The task is to find, among 11 films that contain gallium, a crystal with an ionisation energy of 4.585 eV, within 0.040 eV. Candidates are calculated one after another with PBEsol in GPAW. For each candidate, the band gap has already been calculated. These values are collected in the following table.

```
candidate           crystal structure                    film  band gap (eV)
Ga4SbAs3(010)                      Cm                   8.2 Å           1.16
GaInAsN(11-20)                    R3m                   7.2 Å           0.20
Ga2In2AsPN2(11-20)                  –   7 Å, P at the surface           0.18
AlGaInSb3(100)                   Imm2                  11.1 Å           0.45
Al2Ga3Sb3As2(010)                  Cm                   4.2 Å           1.37
AlGa2P3(11-20)                   P3m1                   3.9 Å           1.97
Ga5AsP4(010)                       Cm                   5.8 Å           0.30
GaIn2AsP2(010)                   Imm2                   8.2 Å           1.00
Ga3Sb2As(100)                    Imm2                   8.4 Å           0.70
AlGa4SbAs4(010)                    Cm                   8.1 Å           0.88
ZnGa2TeS3(101)                      –  9 Å, Te at the surface           1.47
```

The choice is guided by earlier results for films that contain gallium, which show that those with a larger band gap mostly have a higher ionisation energy.

For AlGa2P3(11-20), taken first, the result is 5.669 eV.

The value is above the target, which points to a smaller band gap. Accordingly, Ga5AsP4(010) (band gap 0.30 eV) is calculated and gives 5.307 eV.

Since the value lies above the target, Ga2In2AsPN2(11-20) follows, with its smaller band gap of 0.18 eV. It yields 4.554 eV.

With this value the target of 4.585 eV is met within the tolerance, and this crystal is taken as the one sought.